Determination of the share of Hf replaced by Zr at which Hf3CN2 (P2_1/m) attains a given lattice parameter b

For Hf3CN2 (P2_1/m), the lattice parameter b depends on the share of Hf replaced by Zr. The aim is to find the setting that gives 3.2365 Å within a tolerance of 0.0020 Å, and PET-OMat-S calculations in UPET are used for this. Only a limited set of settings is available for the calculations, namely 0, 33.3, 50, 83.3 and 100 %.

A first run is made at 33.3 %, and a value of 3.2500 Å is obtained. This is too high, and from a single run the direction of the next step cannot be known. A second run is therefore made at 0 %, giving 3.2360 Å. The target of 3.2365 Å is thus met within the tolerance, and the search is complete after two runs. From interpolation between the runs, the setting for exactly 3.2365 Å is estimated to be about 1.2 %.